We want a crystal with a mean nearest-neighbour distance of 3.5908 Å, give or take 0.0400 Å, from a set of 11 crystals that contain potassium. Each candidate gets its own PET-OMat-S calculation in UPET.

The candidates and their known mean atomic mass are as follows.

| candidate | structure | mean atomic mass (u) |
|---|---|---|
| K2TaNbO6 | P4/mmm | 45 |
| K2BaSi4 | Ima2 | 47 |
| KLaO2 | R-3m | 53 |
| KI | rock salt | 83 |
| K2ReBr6 | Fm-3m | 83 |
| KClO4 | F-43m | 23 |
| K3NaCuCl6 | R-3m | 38 |
| K2Li8NbVO10 | P1 | 20 |
| KBaTa2O6 | Fm-3m | 63 |
| KLiZnS2 | I-4m2 | 35 |
| KYS2 | R-3m | 48 |

The choice is guided by earlier results for crystals that contain potassium. There, crystals with a higher mean atomic mass mostly had a larger mean nearest-neighbour distance.

First up is KClO4, with a mean nearest-neighbour distance of 1.7558 Å.

That is below the target. A crystal with a higher mean atomic mass should help, so KI (83 u) is next, giving 3.5940 Å.

That fits the target of 3.5908 Å. The crystal is found after two runs.